The question here is at which biaxial strain in its plane the film height of MoTe2 (single layer) reaches 4.07 Å, to within 0.01 Å. We answer it with PBE calculations in the unnamed plane-wave code. Only a fixed set of settings is available for the runs, namely 0, +1.5, +3 and +6 %.

The first run, at 0 %, gives 4.14 Å. With the starting setting at one extreme and its result too high, the remaining options all lay in one direction. Following that direction, +1.5 % was run next and gave 4.10 Å.

Drawing a straight line through the last two results, we expect the target near +2.6 %. We take the closest setting we can, +3 %, and get 4.06 Å. This result meets the target within the tolerance, so we stopped the search at this point.